Here the question is which crystal among 10 crystals of four elements reaches a volume per atom of 25.01 Å³, within 0.90 Å³. We calculate the volume per atom candidate by candidate with revPBE+D3(BJ) in SIESTA 5.4.2. Below you find the mean atomic mass of each candidate, taken as known before the search starts.

| candidate | mean atomic mass (u) |
|---|---|
| In8Te2Se3S3 (P3m1) | 94.2 |
| Cs2IBrO6 (Cm) | 56.9 |
| Cs2GePbI6 (P4/m) | 130.7 |
| CsPbI2Br (P4/mmm) | 134.8 |
| Sr2BBrN2 (R-3m) | 49.0 |
| CaMgTeSe (R3m) | 67.7 |
| CdHg4Te4Se (R3m) | 150.4 |
| Al8Te2Se3S3 (P3m1) | 50.3 |
| Cs2SnPbBr6 (P4/mmm) | 107.1 |
| CsPbI2Br (Pmmm) | 134.8 |

We can guide the search with a trend seen in earlier results for crystals of four elements: where the mean atomic mass is higher, the volume per atom is mostly larger as well. The calculation for Al8Te2Se3S3, our first candidate, yields 23.91 Å³. The result lies below the target. Following the rule of thumb, we pick a crystal whose mean atomic mass is higher, namely Cs2IBrO6 (56.9 u), and obtain 20.50 Å³. The result for Cs2IBrO6 moved away from the target, against the rule of thumb, so the mean atomic mass is not all that counts. We continue the search. Since we are below the target, the next candidate should have a higher mean atomic mass. We choose CaMgTeSe, whose mean atomic mass is 67.7 u, and get 25.15 Å³. This matches the target of 25.01 Å³, so the search stops after three runs.